This search finds the thickness of a hydrogen-capped film with (110) faces for which the band gap of SiSn (zinc blende) equals 1.87 eV within 0.05 eV. Calculations: PBEsol, GPAW 26.7.0. All crystal structures had been relaxed with PBE before these calculations. Calculations exist for 4.3, 6.4, 8.6 and 10.7 Å and for no other settings.

First run: 6.4 Å, giving 1.34 eV. Below target. With only one run the direction is unclear, so we test 8.6 Å, which gives 1.10 eV.

Wrong direction. We switch to the other side, at 4.3 Å, and obtain 1.85 eV. This lies within the tolerance of the target. The search took three runs.

All runs described above are listed here in order.

```
thickness (Å),band gap (eV)
6.4,1.34
8.6,1.10
4.3,1.85
```